## Searching crystals that contain cadmium for a crystal with the band gap I need

Here 11 crystals that contain cadmium are screened for a band gap of 2.1 eV, with a tolerance of 0.2 eV, by calculating one candidate after the other with PBE0@PBE in GPAW. Before these calculations, all structures had been relaxed with PBEsol.

Below are the candidates together with their mean atomic mass, which is known already.

```
candidate      structure  mean atomic mass (u)
MgCdHgS3            P3m1                  72.2
RbYCdN2             P222                  63.0
Cd5HgTe5S             Cm                 119.4
Zn3Cd3SeS5            Cm                  64.4
MgCd2Te3            Imm2                 105.3
BeCdTeSe            P3m1                  82.0
SrCdF4              R-3m                  46.0
MgCdHF3             Cmcm                  32.5
Cd4P6ICl              C2                  66.5
Mg4Cd4Te3SeS4       Imm2                  71.1
CdSe2               Pa-3                  90.1
```

Earlier results for crystals that contain cadmium show that those with a higher mean atomic mass mostly have a smaller band gap, which helps guide the choice of the next candidate.

The first candidate is MgCdHF3, and its band gap comes out at 6.6 eV. The result is too high, so a crystal whose mean atomic mass is higher comes next. That is CdSe2 (90.1 u), which gives 2.2 eV. Since this meets the target value 2.1 eV, the search is finished.